This section asks one question. What biaxial strain in the (001) plane gives Ge2CO2 (I-4m2) a band gap of 1.454 eV, within 0.010 eV? Runs with PBE+D3(BJ) in VASP settle it. The available settings are -2.4, -1.6, -0.8 and 0 %. No others can be used.

We start at 0 %. The result is 1.425 eV. The search started from an extreme setting. That run gave a value that was too low. All remaining settings therefore lie on one side. The next choice was -1.6 %, which gave 1.524 eV. By a linear estimate from the last two runs, the target lies near -0.47 %. The closest setting is -0.8 %. Its result is 1.477 eV. The search ends without a match. The settings -0.8 % and 0 % are neighbours, and the target of 1.454 eV lies between their results. Neither result is within the tolerance. The closest is -0.8 %, with 1.477 eV. A straight line between the two results reaches the target at about -0.45 %.